Which biaxial strain in the (001) plane sets the volume per atom of Si2CO6 (C2) to a given value

The aim is the biaxial strain in the (001) plane at which Si2CO6 (C2) has a volume per atom of 10.46 Å³ (tolerance 0.01 Å³). Runs were done with PET-OMat-S in UPET 0.3.1. There are no runs outside -1.5, -1, -0.5 and 0 %, so intermediate settings cannot be checked.

First run, at 0 %: 10.68 Å³.
The last value is too high, and stretching a crystal usually gives it more volume. The next setting is therefore −1 %, with a result of 10.53 Å³.
A straight-line estimate through the last two runs gives about −1.47 %. Running the nearest setting, −1.5 %, yields 10.45 Å³.
That is within the tolerance of the target, so the search stops here after three runs.

Each run mentioned above is listed below, in the order it was performed.

```
strain (%),volume per atom (Å³)
0,10.68
-1,10.53
-1.5,10.45
```